Finding the biaxial strain in the (0001) plane at which ZnCdSeS (P3m1) reaches a wanted band gap

We look for the biaxial strain in the (0001) plane at which ZnCdSeS (P3m1) has a band gap of 0.499 eV (to within 0.005 eV), using LDA in GPAW 26.7.0. Runs can be performed at -2.25, -1.5, -0.75 and 0 %, but not at any intermediate setting.

A first run at 0 % gives 0.559 eV. A value that is too high at an end setting leaves only one direction open. Moving that way, we try -0.75 % next and find 0.530 eV. Fitting a straight line to the last two runs gives about -1.55 %. Running at -1.5 %, the nearest setting, yields 0.496 eV. This lies within the tolerance, which completes the search.